**Solution: choosing the biaxial strain in its plane that gives PtSn2Se4S2 (single layer) its wanted minimum direct gap**

Sought is the biaxial strain in its plane that brings the minimum direct gap of PtSn2Se4S2 (single layer) to 1.31 eV, to within 0.01 eV, as calculated with PBEsol in GPAW. Runs can be done only at 0, +0.8, +1.6 and +3.2 %.

Starting at 0 %, the result is 1.21 eV. Result of the first run: too low, at an extreme setting. That leaves the settings on one side only. Next: +0.8 %, which gives 1.25 eV. Next comes +1.6 %, the available setting nearest to +2.00 %, where a straight line through the last two runs reaches the target. It gives 1.28 eV. Further in the same direction, at +3.2 %, the result is 1.33 eV. The target of 1.31 eV lies between the results for +1.6 % and +3.2 %, which are neighbouring settings, but neither result is within the tolerance. The closest is +3.2 %, with 1.33 eV. A straight line between the two results reaches the target at about +2.56 %.